Adjusting biaxial strain in the (010) plane to reach a target in-plane stress for WSnO5 (Amm2)

Calculations with PBEsol in the unnamed plane-wave code are used to find the biaxial strain in the (010) plane that gives WSnO5 (Amm2) an in-plane stress of 4.35 GPa, with a tolerance of 0.80 GPa. Runs are available at -2, -1, +1 and +2 % and at no intermediate or further settings.

The first calculation is done at -1 % and gives -4.32 GPa. So far the result is too low. From physics, more stretching needs more tensile stress. Accordingly, +1 % was run next, and it gave 4.01 GPa. This is sufficiently close to the target of 4.35 GPa, so the search ends after two runs.